Which pressure gives TiSe2 (CdI2 type) a lattice parameter c of 5.7964 Å, within 0.0060 Å? We address this with PBE+D3(BJ) calculations in VASP. Calculations are available only at 0, 0.5, 1, 1.5 and 2 GPa.

We start at 0 GPa. This gives 5.8568 Å.

The result to date is too high. The next step follows from the fact that pressure usually shortens the lattice parameters. Setting 1 GPa gives 5.7927 Å.

The target, 5.7964 Å, is thus met within the tolerance. In total the search took two runs.

Between the runs, interpolation gives about 0.942 GPa for exactly 5.7964 Å.